I wanted to find the pressure at which the minimum direct gap of GaAlP2 (P3m1) reaches 1.575 eV, within 0.005 eV, using PBEsol calculations in Quantum ESPRESSO 7.5. In this setup, runs are possible only at 0, 0.5, 1 and 2 GPa.

At 0 GPa, the first result was 1.560 eV.

Because the first result was too low at the extreme setting, only one side of the range is left to search. I took 0.5 GPa next and obtained 1.583 eV. I found no setting that gives 1.575 eV within the tolerance. The settings 0 GPa and 0.5 GPa are adjacent, and their results lie on either side of the target without reaching it. Of the two, 0.5 GPa comes closest with 1.583 eV. Interpolating linearly, the target would be reached at about 0.33 GPa.